For La2O3 (P-3m1), we look for the biaxial strain in the (11-20) plane that gives an electronic permittivity of 4.944, to within 0.006. Each run is a PBEsol calculation in VASP 6.6.1. Only the settings -4.5, -3, -1.5 and 0 % are open to calculation, and no values in between can be tried.

We begin at -4.5 % and obtain 4.999.

An extreme setting was used first, and it produced a value above what we want. The search can only go one way from there. The next run, with -3 %, gives 4.945.

That is close enough to the target of 4.944, so we stop.